Our question concerns ZrHfO4 (P-4m2): which pressure yields a lattice parameter c of 5.19 Å within 0.01 Å? We proceed by running CHGNet 0.3.0 calculations in the chgnet package. Calculations are available only at 0, 4, 8, 12 and 16 GPa, so the answer has to be one of these settings.

A first calculation at 16 GPa yields 5.07 Å. With the value too low, the relevant fact is that pressure usually shortens the lattice parameters. Accordingly the next run uses 8 GPa, giving 5.16 Å.

Fitting a straight line to the last two runs puts the target at about 5.3 GPa. We take 4 GPa, as close as we can get, and find 5.21 Å. Neither 4 GPa nor 8 GPa gives a result within the tolerance, although 5.19 Å lies between their results and the two are adjacent settings. The best we can report is 4 GPa, with 5.21 Å. A linear estimate places the target near 5.6 GPa.